## Adjustment of the share of In replaced by Al to reach a chosen lattice parameter c for In5Sb2P3 (Cm)

This workflow searches for the share of In replaced by Al that brings the lattice parameter c of In5Sb2P3 (Cm) to 10.205 Å (tolerance 0.040 Å). Each run is a PBE calculation in SIESTA. Runs are possible at 0, 40, 60, 80 and 100 % and at no other setting.

We start at 40 %, which gives 10.518 Å.

Too high. A single run cannot indicate the direction of change, so we try 80 % next, which gives 10.228 Å.

As this falls within the tolerance, the search is complete after two runs.